This record addresses the following question: which of 14 films that contain phosphorus has a minimum direct gap of 1.41 eV, within 0.07 eV? The minimum direct gap is calculated for one candidate at a time with PBEsol in Quantum ESPRESSO. For reference, the mean nearest-neighbour distances of the candidates, taken from earlier calculations, are as follows.

| candidate | crystal structure | film | mean nearest-neighbour distance (Å) |
|---|---|---|---|
| AlBPN(010) | Cm | 6.1 Å | 1.715 |
| Ga3In2P5(11-20) | R3m | 4.0 Å | 2.349 |
| Ta3P3S2O13(100) | – | 10 Å, S at the surface | 1.685 |
| Ga5As2P3(110) | – | 10 Å, As at the surface | 2.348 |
| Ga3AsP2(100) | I-4m2 | 3.9 Å | 2.305 |
| In5Sb3P2(100) | Imm2 | 6.6 Å | 2.626 |
| CaIn2P2(11-20) | P6_3/mmc | 4.0 Å | 2.543 |
| YInP2(110) | – | 8 Å, Y at the surface | 2.613 |
| Al3Ga2P4N(010) | Cm | 3.7 Å | 2.104 |
| B5Sb2AsP2(11-20) | R3m | 3.4 Å | 1.949 |
| AlGaPN(11-20) | P3m1 | 5.3 Å | 1.975 |
| Ga2InAs2P(100) | I-4m2 | 8.1 Å | 2.431 |
| Mg2P2O7(110) | C2/m | 15.0 Å | 1.626 |
| Ba2Sr2P2O(100) | I4/mmm | 9.6 Å | 2.750 |

In earlier results for films that contain phosphorus, the minimum direct gap was mostly smaller when the mean nearest-neighbour distance was larger. This tendency is used to select among the candidates.

The first calculation, for AlBPN(010), yields 1.23 eV. Since the result is below target, Ta3P3S2O13(100) is chosen for its smaller mean nearest-neighbour distance of 1.685 Å. It gives 1.46 eV. With this result the target of 1.41 eV is met within the tolerance, and this crystal is therefore the answer.